# Screening crystals of space group P4/mmm for a target mean nearest-neighbour distance

Which of 12 crystals of space group P4/mmm has a mean nearest-neighbour distance of 2.623 Å, within 0.020 Å? We calculate the mean nearest-neighbour distance one candidate at a time with PET-OMat-S in UPET. Already known for all candidates is the mean atomic mass, shown below.

```
candidate  mean atomic mass (u)
La2NiGeO6                  50.5
Sr2MnPtO6                  52.1
Al3Rh2Ru                   64.6
CuRuSi2                    55.2
DyGa5Co                    81.4
Fe3Co                      56.6
ScAl2GaN4                  28.1
Sr2TiMnO6                  37.4
K3TaBi2O9                  57.3
Ti4Co5Ni                   54.5
Ti2CoCu                    54.6
LaLuAl2O6                  46.4
```

The choice is guided by earlier results for crystals of space group P4/mmm: those with a higher mean atomic mass mostly have a larger mean nearest-neighbour distance.

1. First, LaLuAl2O6 is calculated: 2.012 Å.
2. The value is too low. DyGa5Co, with a higher mean atomic mass (81.4 u), gives 2.624 Å.

This crystal is the one sought, and the search ends.